We searched for the strain along [010] under uniaxial stress that brought the density of AlGaIn2O6 (Cm) to 5.978 g/cm³, to within 0.004 g/cm³, using MACE-MPA-0+D3(BJ) calculations in MACE. Only a fixed set of settings was available for the simulations: -3, -2, -1 and 0 %.

The initial run was made at 0 % and gave 5.951 g/cm³.

With the current value too low, the search drew on a basic fact: stretching a crystal usually lowers its density. Following it, the next run was made at −1 % and gave 5.980 g/cm³.

The value was within the tolerance of the target, which ended the search after two runs.

An interpolation between the runs put the exact value of 5.978 g/cm³ at about −0.93 %.